Target: a formation energy of 0.48 eV/atom, within 0.05 eV/atom. Candidates: 12 crystals that contain carbon. Method: PBEsol in GPAW 26.7.0, one candidate per run.

Earlier calculations give the volume per atom of each candidate:

| candidate | structure | volume per atom (Å³) |
|---|---|---|
| Ge3C2 | Imm2 | 13.67 |
| CdCO | I2_12_12_1 | 17.01 |
| Si4GeSnC4 | P3m1 | 13.13 |
| TiTa2VC4 | Pmmm | 10.27 |
| Ca3VAs2C | P-6m2 | 21.65 |
| Si4SnC | P3m1 | 18.41 |
| ZrHfAsC | P4/mmm | 16.18 |
| ZrTiC2 | P4/nmm | 11.40 |
| TaNbC2 | R-3m | 10.97 |
| TaV2C2 | P6_3/mmc | 11.35 |
| Si4GeC5 | I-4 | 10.69 |
| GePb3C2 | I-4m2 | 22.39 |

In earlier results for crystals that contain carbon, those with a larger volume per atom mostly have a higher formation energy. The choice of candidate follows this trend.

1. Candidate one is Si4GeSnC4, at 0.24 eV/atom.
2. The value falls short of the target, which points to a larger volume per atom. Ge3C2, with 13.67 Å³, gives 0.49 eV/atom.

This crystal fits the target, and no further candidates are needed.